To find the biaxial strain in the (0001) plane at which NbWSe2S2 (P3m1) had a mean nearest-neighbour distance of 2.464 Å, within 0.001 Å, a series of PBE+D3(BJ) calculations was run in VASP. The calculations were restricted to the settings -2.4, -1.6, -0.8 and 0 %, and no other values were accessible.

At -1.6 %, the first run gave 2.468 Å.
Because stretching a crystal usually moves its atoms apart, and the value obtained so far was too high, the appropriate next setting was -2.4 %. It gave 2.464 Å.
This was within the tolerance, and the search ended there.